Pressure required for a chosen volume per atom in ZnSiAs2 (I-42d)

The aim is to find the pressure at which ZnSiAs2 (I-42d) has a volume per atom of 21.133 Å³ to within 0.030 Å³, using PBEsol in the unnamed plane-wave code. The settings open to us are limited to 0, 0.5, 1, 1.5 and 2 GPa.

The run at 2 GPa comes out at 20.762 Å³.
The current value is too low. As pressure lowers the volume per atom, 1.5 GPa is the sensible next step, and it gives 20.888 Å³.
From the last two runs, a linear estimate gives roughly 0.53 GPa. The run at 0.5 GPa, the closest available, yields 21.152 Å³.
That meets the tolerance, and the search finishes after three runs.

The runs described above are listed below in the order in which they were carried out.

| pressure (GPa) | volume per atom (Å³) |
|---|---|
| 2 | 20.762 |
| 1.5 | 20.888 |
| 0.5 | 21.152 |